# Setting the in-plane stress of NaLiNi2O4 (C2/m) by means of biaxial strain in the (001) plane

Runs with PBE in VASP 6.6.1 are used to find the biaxial strain in the (001) plane at which NaLiNi2O4 (C2/m) reaches an in-plane stress of -5.460 GPa. A deviation of up to 0.500 GPa is accepted. Calculations are available only at -2, -1, +1 and +2 %.

At +1 %, the first run gives 2.210 GPa. A result that is too high calls for a change of setting. The change is chosen because more stretching needs more tensile stress. -2 % is taken next. It yields -5.118 GPa. The target of -5.460 GPa is reached within the tolerance. The search ends after two runs.